At which biaxial strain in the (001) plane does the strain normal to the plane of Ti7NiSi8 (Pm) come to -2.10 %, within 0.20 %? We answer this with calculations using SevenNet-l3i5 in SevenNet. Only the settings -2.4, -1.2, +1.2 and +2.4 % were available for the calculations.

Our first run is at -1.2 %, and it comes out at 1.03 %.
The value so far is too high. Since a crystal that is stretched in a plane usually gets thinner across it, the next setting should lie on the side that corrects this, so we try +1.2 %, which gives -1.01 %.
The straight line through the last two points meets the target at roughly +2.5 %. At +2.4 %, the closest available setting, the result is -2.02 %.
The result is within the tolerance, so the search is complete after three runs in total.